Using MACE-MPA-0 in MACE 0.3.16, we search for the strain along [001] under uniaxial stress at which the transverse strain of Hf4Si2GeSnO16 (P-4m2) equals -0.249 % to within 0.050 %. The calculations, however, can be carried out only at -1.6, -0.8, +0.8 and +1.6 %, so any answer has to come from among these settings.

Our first run is made at -1.6 % and returns 0.548 %. We know that a crystal that is stretched in one direction usually shrinks across it. With the current value too high, this points us toward +0.8 %, and the run there gives -0.265 %.

That falls within the tolerance, so no further runs are needed, and the search is complete after two runs. By interpolation between the runs, we can place the exact value of -0.249 % at roughly +0.753 %.